Adjusting share of Ge replaced by Hf to reach a chosen lattice parameter c in SiGe2SnO8 (Imm2)

Goal for SiGe2SnO8 (Imm2): find the share of Ge replaced by Hf that gives a lattice parameter c of 5.8788 Å, to within 0.0200 Å. Runs are done in MACE at the MACE-MPA-0 level. We can set up runs at 0, 25, 50, 75 and 100 % and at no other setting.

First run at 75 %: 6.1201 Å. Too high so far, and one run does not show which way to go. A second run at 25 % gives 5.9588 Å.

Straight-line estimate: 0 %. The run at 0 %, nearest to it, yields 5.8920 Å. This meets the target of 5.8788 Å. Search ends.